Search over strain along [1-100] under uniaxial stress for a target density in ZrHfN2 (P-6m2)

Using UPET with PET-OMAD-S, we locate the strain along [1-100] under uniaxial stress at which ZrHfN2 (P-6m2) reaches a density of 10.702 g/cm³ to within 0.006 g/cm³. The available settings are limited to -0.5, 0, +0.5 and +1 %.

A first run at 0 % gives a value of 10.718 g/cm³.
The current value is too high. Since stretching a crystal usually lowers its density, the next run uses +1 % and gives 10.661 g/cm³.
A straight line through the last two runs reaches the target at about +0.28 %. The nearest available setting is +0.5 %, which gives 10.689 g/cm³.
None of the available settings gives a result within the tolerance. The results for the neighbours 0 % and +0.5 % enclose the target of 10.702 g/cm³, and +0.5 % lies nearest with 10.689 g/cm³. Interpolating linearly between them gives roughly +0.28 % for the target.